**Finding the share of Na replaced by K at which Na2Se (antifluorite) reaches a target longitudinal speed of sound**

Calculations with PET-OMAD-S in UPET were used to determine the share of Na replaced by K at which Na2Se (antifluorite) attains a longitudinal speed of sound of 3.46 km/s, within 0.01 km/s. Within this study, runs can be made at 0, 12.5, 50, 87.5 and 100 % and at no other setting.

At 0 %, the initial calculation yields 3.96 km/s. 12.5 % was tried next, because the first run, made at the end of the range of settings, gave a value that was too high and left candidates on one side only. It gave 3.84 km/s.

At 50 %, the setting closest to the linear estimate of 52 %, the result is 3.45 km/s. This lies within the tolerance, and the search for 3.46 km/s ended after three runs.